At which strain along [1-100] under uniaxial stress does the mean nearest-neighbour distance of SnNCl (P3m1) come to 2.297 Å, within 0.006 Å? Calculations with PBE+D3(BJ) in VASP answer this. Runs are available only at the following settings: -3, -2, -1 and 0 %.

The first run, at 0 %, gives 2.310 Å. Value so far: too high. Known behaviour: stretching a crystal usually moves its atoms apart. Next setting: −1 %, result 2.281 Å. The results for the adjacent settings −1 % and 0 % enclose 2.297 Å, yet each lies outside the tolerance. The closest result belongs to 0 % and amounts to 2.310 Å. Joining the two results by a straight line gives an estimate of about −0.4 % for the target.